**Target band gap of LiHO (P4/nmm) and the corresponding biaxial strain in the (001) plane**

A band gap of 7.45 eV, within 0.01 eV, was sought for LiHO (P4/nmm) by varying the biaxial strain in the (001) plane. All runs were performed with G0W0@PBE in ABINIT. Relaxation of the crystal structures had been carried out with PBE+D3(BJ) before these calculations. Runs are restricted to the settings -1, 0, +1 and +2 %.

The first run, at 0 %, gave 7.49 eV. As the value was too high and the direction of change was not yet known, a second run was made at +2 %. It gave 7.40 eV. According to a straight line through the two latest results, the target lies at about +0.9 %. At +1 %, the nearest possible setting, 7.45 eV was obtained. The value agrees with the target of 7.45 eV within the tolerance, and the search was therefore stopped after three runs.